This search covers 14 crystals of space group I4/mmm. The goal is a density of 5.709 g/cm³, within 0.300 g/cm³. Candidates are calculated one at a time with PBE in the unnamed plane-wave code.

The table below lists the candidates with their known mean atomic mass.

\begin{tabular}{lr}
\hline
candidate & mean atomic mass (u) \\
\hline
Na2C & 19.3 \\
Yb & 173.1 \\
Hf2SiO6 & 53.5 \\
Hf3Be & 136.1 \\
Ga4As3N & 64.7 \\
Ba2Au & 157.2 \\
SiGe3 & 61.5 \\
CrTlF4 & 55.4 \\
CdC2 & 45.5 \\
In2W & 137.8 \\
MgCdS4 & 44.2 \\
BP2 & 24.3 \\
CsH3 & 34.0 \\
GeSn2 & 103.3 \\
\hline
\end{tabular}

Earlier results for crystals of space group I4/mmm show a trend. Those with a higher mean atomic mass mostly have a higher density. We use this to choose the next candidate.

We start with Ga4As3N. The result is 6.095 g/cm³.

This is too high. So we pick a crystal with a lower mean atomic mass: CrTlF4, with 55.4 u. It gives 3.766 g/cm³.

The last two results give a linear estimate. The target should lie at a mean atomic mass of about 63.2 u. Among those left, SiGe3 is closest at 61.5 u. It yields 5.518 g/cm³.

The result is close enough to the target. This crystal is the answer.